## Going through crystals that contain vanadium for one with the wanted formation energy

Goal: find which of 12 crystals that contain vanadium has a formation energy of -1.08 eV/atom, within 0.03 eV/atom. We calculate the formation energy one candidate at a time with PBE+D3(BJ) in GPAW 26.7.0.

Each candidate's volume per atom is known from previous calculations and listed below.

| candidate | structure | volume per atom (Å³) |
|---|---|---|
| VW3Se6S2 | Pm | 18.943 |
| Ti2VSe4S2 | P3m1 | 19.112 |
| VSn2Se6 | P-3m1 | 23.333 |
| VSe2 | Pa-3 | 19.344 |
| VMoSe2S2 | P-6m2 | 17.963 |
| NbVS4 | P-6m2 | 17.638 |
| Ti3VS8 | P2/m | 17.446 |
| VW3Se3S5 | P3m1 | 18.083 |
| VSnS4 | C2/m | 19.521 |
| VInP2Br2 | P-6m2 | 22.833 |
| V2TeSe3 | P3m1 | 20.022 |
| VMoTe2S2 | P-6m2 | 19.616 |

The choice is guided by earlier results for crystals that contain vanadium, where a larger volume per atom mostly came with a higher formation energy.

1. Run 1 is Ti3VS8, and the formation energy comes out as -1.30 eV/atom.
2. That falls short. Trying a larger volume per atom with VW3Se6S2 (18.943 Å³) gives -0.68 eV/atom.
3. Going by a linear estimate, the target sits at a volume per atom of about 17.977 Å³. We ran VMoSe2S2 (17.963 Å³), the closest left, and got -0.84 eV/atom.
4. Too high, so we chose NbVS4, with a smaller volume per atom of 17.638 Å³. It gives -1.07 eV/atom.

That settles it: this is the crystal we were looking for.